**How the biaxial strain in the (100) plane must be set to reach the wanted mean nearest-neighbour distance in ReMoO5 (Cc)**

Find the biaxial strain in the (100) plane that brings the mean nearest-neighbour distance of ReMoO5 (Cc) to 1.8904 Å within 0.0008 Å. Calculations use PBE in VASP. We may carry out runs at -2, -1, 0, +1 and +2 % and at no intermediate or additional settings.

Run 1 at 0 %: 1.8944 Å.

The value so far is too high. Since stretching a crystal usually moves its atoms apart, the next setting to try is -2 %, which gives 1.8865 Å.

A straight line through the two latest results meets the target near -1.0 %, so the next run is at -1 %: 1.8904 Å.

This is within the tolerance of the target, so the search ends here.